A crystal with the wanted formation energy among crystals of space group Cm that contain sulfur

Using PBEsol in GPAW 26.7.0, we calculate the formation energy of 12 crystals of space group Cm that contain sulfur one by one until one reaches -0.9484 eV/atom within 0.0300 eV/atom. Each candidate's mean atomic mass is known beforehand:

| candidate | mean atomic mass (u) |
|---|---|
| Zn4Te2SeS | 78 |
| CsK3Se2S4 | 54 |
| PtTeS | 118 |
| Ge2Sn2SeS3 | 70 |
| MgTiS3 | 34 |
| In2Sb2Te3S3 | 95 |
| Pt3TeSe4S | 118 |
| Mg4Te2SeS | 58 |
| Ge6TeSeS4 | 64 |
| Ta3VS10 | 65 |
| Mg3Zn3Se2S4 | 46 |
| Cu2HgSnSeS3 | 78 |

For crystals of space group Cm that contain sulfur, earlier results link a higher mean atomic mass mostly to a higher formation energy. The next candidate is chosen accordingly.

1. Ge2Sn2SeS3 comes first and gives -0.3610 eV/atom.
2. This is too high, so next is a crystal with a lower mean atomic mass: MgTiS3, with 34 u. It gives -1.2899 eV/atom.
3. A straight line through the last two results meets the target at a mean atomic mass of about 47 u, so we calculate Mg3Zn3Se2S4, the nearest remaining at 46 u, and get -0.9361 eV/atom.

This is the crystal that was looked for, and the search ends.